The search varies the thickness of a film with (001) faces until the mean nearest-neighbour distance of BaSi (Cmcm) matches 2.9154 Å within 0.0004 Å, using PBE in SIESTA. Only the settings 6.2, 8.3, 10.4 and 12.5 Å are available for this search.

A first run at 8.3 Å returns 2.9041 Å. This is below the target. One run does not show which way to move, so a second run follows at 12.5 Å. It gives 2.9167 Å. Since the results at 8.3 Å and 12.5 Å bracket the target, the search continues at 10.4 Å, between the two. This gives 2.9156 Å. The value falls within the tolerance of the target, which ends the search.